At which pressure does CdFeO2 (P4/mmm) have a lattice parameter a of 3.816 Å? A deviation of up to 0.002 Å is accepted. The search uses PBEsol calculations run in VASP. Only the settings 0, 1.5, 3 and 4.5 GPa are available for runs.

The first run is made at 1.5 GPa. It gives 3.821 Å.

Status: the value is too high. Known relation: pressure usually shortens the lattice parameters. Next setting: 3 GPa. Result: 3.812 Å.

Between 1.5 GPa and 3 GPa there is no further setting. Their results enclose the target of 3.816 Å. Each result is outside the tolerance. The nearest is 3 GPa. It gives 3.812 Å. The target would be reached at about 2.3 GPa on a straight line.